Tuning the volume per atom of Si3N4 (P6_3/m) by strain along [0001] under uniaxial stress

This search varies the strain along [0001] under uniaxial stress for Si3N4 (P6_3/m). The target is a volume per atom of 10.65 Å³, give or take 0.01 Å³. The calculations use PBE in VASP. The settings available for runs are -0.5, 0, +0.5 and +1 %, and no others.

We start at 0 %. The result is 10.62 Å³. The value so far is too low. We know that stretching a crystal usually gives it more volume. This points to +0.5 % as the next setting. It gives 10.65 Å³. The run at +0.5 % gives 10.65 Å³, which meets the target of 10.65 Å³. The search took two runs.